Which of 17 crystals that contain lead has a longitudinal speed of sound of 4.270 km/s, within 0.100 km/s? We calculate the longitudinal speed of sound one candidate at a time with PET-OMAD-S in UPET. The following table gives the volume per atom of the candidates, taken from earlier calculations.

```json
[
  {"candidate": "Ge2SnPbBi4Te10 (P1)", "volume per atom (Å³)": 32.6},
  {"candidate": "Cd2Pb2TeSe2S (Pm)", "volume per atom (Å³)": 26.0},
  {"candidate": "GeSnPb4 (P3m1)", "volume per atom (Å³)": 36.9},
  {"candidate": "LaSn2Pb (P4/mmm)", "volume per atom (Å³)": 27.6},
  {"candidate": "Pd4Ge2SnPb (Cc)", "volume per atom (Å³)": 17.8},
  {"candidate": "Cs2CdPbBr6 (P4/mmm)", "volume per atom (Å³)": 36.8},
  {"candidate": "Sc3PbSe4 (Pm-3m)", "volume per atom (Å³)": 22.0},
  {"candidate": "HfPbO3 (cubic perovskite)", "volume per atom (Å³)": 13.9},
  {"candidate": "Cd2SnPbS4 (Cmmm)", "volume per atom (Å³)": 22.1},
  {"candidate": "MgPb2SeS2 (P-3m1)", "volume per atom (Å³)": 23.7},
  {"candidate": "GeSn3Pb3 (Cm)", "volume per atom (Å³)": 35.5},
  {"candidate": "Pb3SeS2 (I4/mmm)", "volume per atom (Å³)": 26.6},
  {"candidate": "SrPb (Cmcm)", "volume per atom (Å³)": 35.4},
  {"candidate": "Si7PbC8 (F-43m)", "volume per atom (Å³)": 11.2},
  {"candidate": "CdPb4Te5 (I4/m)", "volume per atom (Å³)": 32.1},
  {"candidate": "Ag3Pb (Cu3Au type)", "volume per atom (Å³)": 19.3},
  {"candidate": "Ge4SnPb4C (R3m)", "volume per atom (Å³)": 28.3}
]
```

Among crystals that contain lead, a larger volume per atom mostly goes with a lower longitudinal speed of sound, according to earlier results. This guides which candidate we try.

The first candidate is Pb3SeS2, and its longitudinal speed of sound comes out as 3.235 km/s.

Too low, so we pick Sc3PbSe4, with a smaller volume per atom of 22.0 Å³, and get 4.326 km/s.

This crystal meets the target of 4.270 km/s, so the search ends after two runs.